The aim is to find which of 10 crystals that contain antimony has a Fermi velocity of 3.920 ×10⁵ m/s, within 0.200 ×10⁵ m/s. The Fermi velocity is calculated with LDA (VWN) in FLEUR, one candidate at a time. All structures had first been relaxed using PBEsol, and these calculations start from the relaxed geometries. Each candidate's mean atomic mass is known beforehand and appears in the following table.

```
candidate          mean atomic mass (u)
CrSb (NiAs type)                     87
ZrNi2Sb (Heusler)                    83
SbTe (NiAs type)                    125
MoSb (WC type)                      109
MnNi2Sb (Heusler)                    74
HfNi2Sb (Heusler)                   104
TiNi2Sb (Heusler)                    72
SbTe (rock salt)                    125
GaBiSbP (Pmm2)                      108
SbTe (P6_3/mmc)                     125
```

Earlier results for crystals that contain antimony show that those with a higher mean atomic mass mostly have a higher Fermi velocity. This guides the choice of candidates.

1. The first candidate is SbTe (NiAs type), whose Fermi velocity comes out as 9.121 ×10⁵ m/s.
2. Because the last result is too high, the search moves to a crystal with a lower mean atomic mass, namely CrSb (87 u). The result is 4.144 ×10⁵ m/s.
3. A straight line fitted to the previous two results reaches the target at a mean atomic mass of about 85 u. Of those not yet calculated, ZrNi2Sb (83 u) comes nearest and yields 6.005 ×10⁵ m/s.
4. The value for ZrNi2Sb runs against the expected trend and lies further from the target. Other factors besides the mean atomic mass play a part, and the search continues. Since the result is above the target, a crystal with a lower mean atomic mass is chosen next. This is TiNi2Sb, whose mean atomic mass is 72 u, and its result is 3.903 ×10⁵ m/s.

This is close enough to the target of 3.920 ×10⁵ m/s, and the search among the crystals ends here.